### Choosing from crystals that contain nitrogen by phonon-limited resistivity at 300 K

The question is which of 10 crystals that contain nitrogen has a phonon-limited resistivity at 300 K of 56.1 μΩ cm, within 2.0 μΩ cm. The phonon-limited resistivity at 300 K is calculated with r2SCAN in the unnamed plane-wave code, one candidate at a time.

For each candidate, the Drude plasma energy is known from previous calculations:

```
candidate        Drude plasma energy (eV)
Sc2N (I4_1/amd)                     2.459
Ta2V2CN (P3m1)                      4.291
Zr3C2N (I4/mmm)                     5.389
HfTiN2 (P4/mmm)                     7.904
Ti2SiN (R3m)                        4.812
Ti3C2N (P-3m1)                      5.093
TiTaN (P4/nmm)                      3.679
LuZrN2 (R-3m)                       6.382
ZrTaVN3 (P-6)                       3.194
TaW2CN2 (Amm2)                      4.308
```

The choice of candidates rests on earlier results for crystals that contain nitrogen: those with a higher Drude plasma energy mostly have a lower phonon-limited resistivity at 300 K.

TaW2CN2 comes first. The calculation gives 35.6 μΩ cm.

Too low. I moved to a lower Drude plasma energy with ZrTaVN3 (3.194 eV), which gives 56.0 μΩ cm.

This crystal is the one being sought, so the search ends after two runs.